The task is to identify which of 8 crystals with the hcp structure has a minimum optical phonon frequency of 61.53 cm⁻¹, within 4.00 cm⁻¹. The minimum optical phonon frequency is calculated with optB88-vdW in CP2K, one candidate at a time. Values of the mean nearest-neighbour distance from earlier calculations are listed below for all candidates.

```
candidate	mean nearest-neighbour distance (Å)
Os	2.69
Hf	3.13
Au	2.91
Re	2.75
Al	2.86
Ru	2.67
Ti	2.87
Zr	3.20
```

In earlier results for crystals with the hcp structure, the crystals with a larger mean nearest-neighbour distance mostly have a lower minimum optical phonon frequency. The search makes use of this.

For Ru, the first candidate, the minimum optical phonon frequency comes out as 187.38 cm⁻¹.

The value is above the target. A larger mean nearest-neighbour distance is therefore sought, and Hf (3.13 Å) is calculated next, giving 68.42 cm⁻¹.

A linear estimate from the last two results places the target near a mean nearest-neighbour distance of 3.16 Å. The nearest remaining candidate is Zr, with 3.20 Å, which yields 61.93 cm⁻¹.

Accordingly, this is the crystal sought, and the search is concluded.